The target is an elastic constant C11 of 425.0 GPa, with a tolerance of 10.0 GPa. There are 11 crystals of space group R-3 to choose from. Each elastic constant C11 comes from a SevenNet-0 calculation in SevenNet.

Previously calculated values of the formation energy are shown below. Each row is one candidate.

```
candidate  formation energy (eV/atom)
HfZnO3                          −2.63
CuSbC2O6                        −1.15
NbCo10Mo                        −0.06
Na8HfO6                         −1.75
CuAsC2O6                        −1.02
Al2O3                           −2.99
NaAuC2N2                        −0.11
CuBiC2O6                        −1.20
AlAgGe2O6                       −1.72
ZnSiO3                          −2.16
NbGa10Mo                        −0.16
```

Candidates are chosen with one trend in mind. In earlier results for crystals of space group R-3, those with a higher formation energy mostly show a lower elastic constant C11. The first candidate is NbCo10Mo. Its elastic constant C11 comes out as 280.7 GPa. The result is below the target. The next candidate should have a lower formation energy. That is CuSbC2O6, at −1.15 eV/atom, which gives 116.2 GPa. This goes against the rule of thumb. CuSbC2O6 moved the result away from the target. Factors other than the formation energy play a part. A crystal with a lower formation energy was needed after this low value, and HfZnO3, at −2.63 eV/atom, was calculated, giving 264.8 GPa. This is too low. So a crystal with a lower formation energy is next: Al2O3, with −2.99 eV/atom. It gives 424.7 GPa. The result is within the tolerance of the target. This crystal is the answer, found after four runs.